The task: among 12 crystals that contain selenium, find one with a density of 2.51 g/cm³, within 0.10 g/cm³. Each candidate is calculated in turn with SevenNet-0 in SevenNet. The mean atomic mass of each candidate is already known:

| candidate | mean atomic mass (u) |
|---|---|
| Zn5Cd3Se3S5 (Cm) | 66.33 |
| Sc2TaNbSe6 (R3) | 83.76 |
| Cd3Se2S (Cm) | 87.87 |
| Pb6Te3SeS2 (P31m) | 147.42 |
| Cd5HgSe2S4 (P3m1) | 87.40 |
| Pb4Te2SeS (Pmmm) | 149.38 |
| Mg5Se2S3 (Cm) | 37.56 |
| Ca3SeO2 (P-3m1) | 38.53 |
| TiPbSe3 (P4mm) | 98.40 |
| Rb2ZnSeSO6 (R-3m) | 40.30 |
| Ba2TaAlSe6 (P4/mmm) | 95.64 |
| Cs2Ni2PdSe4 (C2/m) | 89.50 |

The choice is guided by earlier results. In crystals that contain selenium, a higher mean atomic mass mostly comes with a higher density. The first candidate is Sc2TaNbSe6. Its density comes out at 6.07 g/cm³. The value is above the target. Next is Mg5Se2S3, with a lower mean atomic mass of 37.56 u. It gives 2.54 g/cm³. This is within the tolerance. It is the crystal we were looking for.